We seek, among 8 crystals of space group I-4m2, one whose band gap is 3.7 eV within 0.2 eV, calculating the band gap of one candidate at a time with B3PW91 in VASP. The geometries used here come from a relaxation with r2SCAN.

The table gives the known mean atomic mass of each candidate.

| candidate | mean atomic mass (u) |
|---|---|
| SiGeSn2O8 | 39 |
| AlIn4P5 | 64 |
| AlIn4Sb5 | 110 |
| AlIn4As5 | 86 |
| In2CuAsTe2 | 104 |
| In2CuAsSe2 | 88 |
| Zr2SiGeO8 | 34 |
| Ti2SiGeO8 | 27 |

Earlier results for crystals of space group I-4m2 show that those with a higher mean atomic mass mostly have a smaller band gap. This guides the choice among the candidates.

Starting with Zr2SiGeO8, the band gap comes out as 6.7 eV.

Too high. Next candidate, higher in mean atomic mass: In2CuAsSe2 (88 u), with 0.6 eV.

Linear estimate from the last two results: mean atomic mass about 61 u. Closest remaining candidate: AlIn4P5, at 64 u. Result: 2.1 eV.

Estimate (straight line, last two results): mean atomic mass of 38 u. Remaining candidate closest to it: SiGeSn2O8, 39 u. Result: 3.8 eV.

This crystal is the one sought, and the search ends.